Among 14 films that contain arsenic, a crystal with an electron affinity of 3.638 eV is sought, within a tolerance of 0.030 eV. Each candidate is calculated in turn, with RPBE in GPAW. The crystal structures were relaxed beforehand with PBE. Earlier calculations provide the band gap for every candidate, as given in the following table.

| candidate | crystal structure | film | band gap (eV) |
|---|---|---|---|
| Ga3AsP2(010) | Imm2 | 17.8 Å | 1.1 |
| AlIn2AsP2(11-20) | P3m1 | 6.2 Å | 0.7 |
| AlAs(110) | zinc blende | 10.1 Å | 0.9 |
| GaInAsN(11-20) | P3m1 | 7.4 Å | 0.3 |
| Al2Ga2AsP3(010) | Cm | 7.8 Å | 1.8 |
| GaInAs2(11-20) | P3m1 | 8.4 Å | 1.2 |
| Ge15As2N18(0001) | – | 8 Å, As at the surface | 0.9 |
| Al3AsP2(100) | Pmn2_1 | 3.9 Å | 2.2 |
| Al5GaAs4P2(010) | Cm | 18.0 Å | 1.1 |
| Cd2AsCl(11-20) | P3m1 | 6.7 Å | 1.1 |
| Ga2AsN(11-20) | P3m1 | 7.3 Å | 0.6 |
| InAs(10-10) | wurtzite | 7.6 Å | 0.9 |
| Ga2AsP(110) | Pmc2_1 | 6.9 Å | 1.5 |
| RbAsF6(11-20) | R-3 | 7.8 Å | 5.3 |

In earlier work on films that contain arsenic, crystals with a larger band gap have mostly shown a smaller electron affinity. The next candidate is chosen with this in mind.

Starting with Al2Ga2AsP3(010), the result was 3.770 eV. The result exceeds the target. The next candidate is therefore Al3AsP2(100), whose band gap is larger at 2.2 eV. Its result was 3.638 eV. The result matches the target of 3.638 eV, so this is the crystal that was looked for. The search took two runs.